At which share of Te replaced by Se does K2Te (antifluorite) have a mean nearest-neighbour distance of 3.3940 Å, within 0.0100 Å? Calculations with PET-OMAD-S in UPET provide the answer. The calculations can only be run at the following settings: 0, 25, 50, 75 and 100 %.

The first run, at 50 %, gives 3.3621 Å. This value lies below the target. One run alone does not tell us in which direction to go, so we try 100 % next and obtain 3.2962 Å. A straight line through the last two runs reaches the target at about 26 %. The nearest setting available is 25 %, which gives 3.3926 Å. This agrees with the target within the tolerance, which concludes the search.